I looked for the biaxial strain in the (0001) plane that brings the mean nearest-neighbour distance of ZnHgSe2 (P3m1) to 2.5398 Å, within 0.0007 Å, using r2SCAN in VASP 6.6.1 and trying one setting after another. The settings open to us are -0.8, 0, +0.8 and +1.6 %, and no other values can be run.

The first run, at 0 %, gave 2.5301 Å. The value so far was too low, and since stretching a crystal usually moves its atoms apart, the next setting had to lie on the side that corrects this. I chose +0.8 %, which gave 2.5352 Å. A linear estimate from the last two runs gives roughly +1.52 %, and since +1.6 % is the nearest available setting, I ran that and obtained 2.5393 Å. This run, at +1.6 %, gave 2.5393 Å, which is close enough to 2.5398 Å, and so three runs were enough.